# The maximum gap near the Fermi level of indium-doped crystals: a screening

The task: among 14 indium-doped crystals, find a crystal with a maximum gap near the Fermi level of 0.49 eV, within 0.05 eV. VASP with rev-vdW-DF2 calculates one candidate after another. For each candidate, the distance to the site's neighbours is already known from earlier calculations:

| candidate | crystal structure | defect | mean distance to neighbours (Å) |
|---|---|---|---|
| SnSe2 | CdI2 type | In-doped, −1% biaxial strain in the (0001) plane, cell of 27 atoms | 2.7635 |
| WMoS4 | P-6m2 | In-doped, cell of 24 atoms | 2.5515 |
| HfTiS4 | P3m1 | In-doped, cell of 24 atoms | 2.6077 |
| HfSnS4 | P3m1 | In-doped, cell of 24 atoms | 2.6318 |
| Mg2Al2Se5 | P-3m1 | In-doped, cell of 36 atoms | 2.6127 |
| WTeSe | P-6m2 | In-doped, cell of 24 atoms | 2.7286 |
| ScGe2SbTe5 | P3m1 | In-doped, cell of 36 atoms | 3.0944 |
| ZrSnSe2S2 | P3m1 | In-doped, cell of 36 atoms | 2.6464 |
| Ge4Se3S | Pm | In-doped, cell of 32 atoms | 2.8140 |
| SnCl2 | Pnma | In-doped, cell of 24 atoms | 2.9158 |
| BaSnF4 | P4/nmm | In-doped, cell of 24 atoms | 2.2070 |
| WMoSe4 | P-6m2 | In-doped, cell of 24 atoms | 2.6833 |
| CdH2O2 | P-3m1 | In-doped, +1% biaxial strain in the (0001) plane, cell of 30 atoms | 2.2355 |
| SiC | P-6m2 | In-doped, cell of 36 atoms | 2.0833 |

To choose among the candidates, the search uses what earlier results show for indium-doped crystals, namely that a larger distance to the site's neighbours mostly comes with a smaller maximum gap near the Fermi level.

1. We begin with In-doped WMoSe4 and obtain 0.36 eV.
2. A smaller distance to the site's neighbours should raise the value, so we try In-doped HfTiS4 (2.6077 Å) and find 0.38 eV.
3. A linear estimate gives a distance to the site's neighbours of about 2.1919 Å. In-doped BaSnF4 comes nearest among the remaining candidates, with 2.2070 Å, and its result is 1.86 eV.
4. A linear estimate from the last two results points to a distance to the site's neighbours near 2.5779 Å. The closest remaining candidate is In-doped WMoS4 (2.5515 Å), which yields 0.50 eV.

So the search ends here, with the crystal it looks for.